The task: among 9 crystals that contain nickel, find one with an elastic constant C11 of 236.79 GPa, give or take 3.00 GPa. Each candidate is calculated separately with SevenNet-l3i5, using SevenNet. The table below lists the volume per atom of each candidate, known from earlier calculations.

```
candidate   structure  volume per atom (Å³)
MnNi3      Cu3Au type                 11.29
Ni7Ru           Im-3m                 11.18
TaIn2Ni        I4/mmm                 18.17
CoNiMoSi6        I4mm                 14.03
Ni9Sn2Sb       I4/mmm                 12.96
GdNiRuSi2       I-4m2                 16.13
Co2NiAg        I4/mmm                 12.67
GaNiCuPd        F-43m                 13.08
Mn2Ni5Pt       P4/mmm                 12.03
```

Among crystals that contain nickel, a larger volume per atom has mostly gone with a lower elastic constant C11 in earlier results, which tells us where to look.

1. We start with TaIn2Ni, which gives 121.99 GPa.
2. This is too low, so a crystal with a smaller volume per atom is chosen next: Co2NiAg, with a volume per atom of 12.67 Å³. It gives 236.15 GPa.

This crystal fits the target, and the search is done.